Goal: the share of Zr replaced by Sn where Zr3HfO8 (P-42m)'s formation energy comes to -2.51 eV/atom, within 0.07 eV/atom. Calculations are done with SevenNet-0 in SevenNet. Runs are possible only at 0, 33.3, 66.7 and 100 %.

At 0 %, the first run gives -3.39 eV/atom. The first value was too low, and it came from an end setting. Only one direction is open. The next run uses 33.3 % and gives -2.94 eV/atom.

Draw a straight line through the last two results. It meets the target near 65 %. So the next run is at 66.7 %, which gives -2.49 eV/atom. This is within the tolerance. The search ends.